Calculations with r2SCAN in the unnamed code were made, one candidate at a time, to find which of 13 gold-doped crystals had a substitution energy of 5.1 eV within 0.2 eV. Values of the distance to the site's neighbours from earlier calculations are given below for all candidates.

```
candidate    crystal structure                      defect  mean distance to neighbours (Å)
Ca3Ag3SbAs2              P-62m  Au-doped, cell of 54 atoms                           3.1762
Ti2AlPt2P                  R3m  Au-doped, cell of 24 atoms                           2.6326
ZrAg                    P4/nmm  Au-doped, cell of 32 atoms                           3.1282
Al                      I4/mmm  Au-doped, cell of 36 atoms                           2.8340
ZnCuAgSnTe4                I-4  Au-doped, cell of 40 atoms                           2.7298
MgCdSiSnO6                  R3  Au-doped, cell of 40 atoms                           2.3173
Co2PdPtSi4                  Pm  Au-doped, cell of 32 atoms                           2.6287
ZnCu2SiTe4               I-42m  Au-doped, cell of 32 atoms                           2.7113
LaGa2PtIr                 Cmme  Au-doped, cell of 30 atoms                           2.6113
ThPd                      Pnma  Au-doped, cell of 32 atoms                           3.0888
BiFeO3                     R3c  Au-doped, cell of 40 atoms                           2.1740
AlPd                 CsCl type  Au-doped, cell of 32 atoms                           2.6878
Ta2Si                   I4/mcm  Au-doped, cell of 24 atoms                           2.6777
```

Earlier results for gold-doped crystals showed that those with a larger distance to the site's neighbours mostly had a lower substitution energy. This guided the choice of candidates. The calculation for Au-doped AlPd, taken first, gave 1.1 eV. This was too low, so a crystal with a smaller distance to the site's neighbours came next: Au-doped BiFeO3, whose distance to the site's neighbours was 2.1740 Å. It gave 5.2 eV. This one fell within the tolerance and was taken as the result of the search for 5.1 eV.